The aim is to find which of 12 crystals that contain phosphorus has a density of 3.228 g/cm³, to within 0.300 g/cm³. The density is calculated with LDA in VASP, one candidate at a time. Each candidate is listed below together with its mean atomic mass, which is already known.

| candidate | mean atomic mass (u) |
|---|---|
| In2BBi2P (I-4m2) | 114.9 |
| In3As2P (C2) | 87.5 |
| Os2P2NCl (Pc) | 82.0 |
| HfRhP (half-Heusler) | 104.1 |
| MgSiP2 (I-42d) | 28.6 |
| Al2GaP3 (P3m1) | 36.1 |
| Al5SbAs2P2 (I-4m2) | 46.8 |
| AlIn3P4 (P-43m) | 61.9 |
| In6Sb2As3P (Pmm2) | 99.0 |
| Zn2PCl (P3m1) | 49.3 |
| YZn3As2P (P-6m2) | 66.6 |
| MgHfP2 (R-3m) | 66.2 |

In earlier results for crystals that contain phosphorus, a higher density was mostly found where the mean atomic mass was higher. This relation, limited to crystals that contain phosphorus, is used to select candidates.

The first candidate is In6Sb2As3P, with a density of 5.662 g/cm³. Too high, so the search moves to a lower mean atomic mass. YZn3As2P, at 66.6 u, yields 4.503 g/cm³. On a straight line through the two latest results, the target corresponds to a mean atomic mass of about 31.0 u. Among the remaining candidates MgSiP2 is nearest, with 28.6 u. Its value is 2.330 g/cm³. A linear estimate based on the last two results puts the required mean atomic mass at about 44.3 u. The nearest candidate left is Al5SbAs2P2, with 46.8 u, and the calculation gives 3.435 g/cm³. This is the crystal sought, as its value is close enough to 3.228 g/cm³.